**HfMoO5 (I4mm): band gap against pressure**

Which pressure brings the band gap of HfMoO5 (I4mm) to 1.03 eV? We accept results within 0.01 eV. Each run is done with the unnamed code at the PBEsol level. Only the settings 0, 2.5, 5 and 7.5 GPa are available for runs.

At 0 GPa, the first calculation gives 0.96 eV. Run one sat at the edge of the available settings. The value it gave was too low. So the search can only move one way from here. Next up is 5 GPa, which gives 1.03 eV. The result falls within the tolerance. The search is done, with two runs in total.